Among 9 crystals that contain caesium, the aim is to find a crystal with a mean nearest-neighbour distance of 3.1527 Å, within 0.0400 Å. Each candidate is calculated in turn, using r2SCAN in VASP. The following table lists the known mean atomic mass of each candidate.

| candidate | structure | mean atomic mass (u) |
|---|---|---|
| CsRbPdBr5Cl | Imm2 | 84.4 |
| Cs2Pb2Br5Cl | Fmm2 | 111.5 |
| Cs2InAgI6 | Fm-3m | 125.0 |
| Cs3ScBr6 | Fm-3m | 92.3 |
| CsCl | rock salt | 84.2 |
| Cs2ZrF6 | P-3m1 | 52.3 |
| Cs2PdI6 | I4/mmm | 126.0 |
| CsKAgAuCl6 | F-43m | 69.0 |
| Cs2ZrZn3F12 | R-3m | 43.4 |

Since, among crystals that contain caesium, the mean nearest-neighbour distance has mostly been larger where the mean atomic mass is higher, the workflow takes this into account when choosing the next candidate.

The first calculation, for Cs2ZrZn3F12, yields 2.1124 Å. This is too low, so the next candidate should have a higher mean atomic mass. The choice is Cs2Pb2Br5Cl, whose mean atomic mass is 111.5 u, and it gives 3.0675 Å. From the last two points, a linear estimate suggests a mean atomic mass of roughly 117.6 u. The candidate nearest to this is Cs2InAgI6, with 125.0 u, and its result is 3.2063 Å. No crystal found in the search reaches 3.1527 Å, and the workflow therefore closes after three runs. Following the rule used to choose candidates, and in light of the values already computed, the mean atomic mass of the wanted crystal is expected to lie between 111.5 u and 125.0 u. None of the untried candidates does, so the search ends with Cs2InAgI6's 3.2063 Å as the closest result.